# Identifying, among crystals of space group C222, a crystal with the required mean nearest-neighbour distance

Among 13 crystals of space group C222, we seek one whose mean nearest-neighbour distance is 2.50 Å within 0.01 Å, calculating candidates one by one with r2SCAN in GPAW. The table below gives the mean atomic mass of each candidate, which is known in advance.

| candidate | mean atomic mass (u) |
|---|---|
| ZrTi3Se8 | 72.2 |
| Si11Ge | 31.8 |
| InBSb2 | 92.3 |
| YNb2V4Sn6 | 91.6 |
| ZrTiV2Si8 | 38.8 |
| InAlSb2 | 96.3 |
| Al8Cu2PtRu | 53.3 |
| Ti2Si3Ge | 42.1 |
| V2O | 39.3 |
| Si11Sn | 35.6 |
| ZrTiNb2Si8 | 45.8 |
| HfTa2Ge6 | 108.5 |
| Ti2Al6Mo | 39.3 |

Earlier results for crystals of space group C222 show that those with a higher mean atomic mass mostly have a larger mean nearest-neighbour distance, and this guides the choice of candidate.

The calculation for ZrTi3Se8, the first candidate, yields 2.54 Å.

As the result exceeds the target, the next candidate should have a lower mean atomic mass. Al8Cu2PtRu, with 53.3 u, yields 2.54 Å.

To lower the result, a candidate with a lower mean atomic mass is needed, and ZrTiNb2Si8 (45.8 u) is calculated next, giving 2.56 Å.

With ZrTiNb2Si8, the value has moved in the wrong direction, so factors other than the mean atomic mass must play a part. The search goes on. As the result exceeds the target, the next candidate should have a lower mean atomic mass. ZrTiV2Si8, with 38.8 u, yields 2.52 Å.

A linear estimate places the target at a mean atomic mass of about 35.3 u, and the remaining candidate nearest to it is Si11Sn, whose mean atomic mass is 35.6 u. Its result is 2.50 Å.

This is the crystal that was sought, and the search ends after five runs.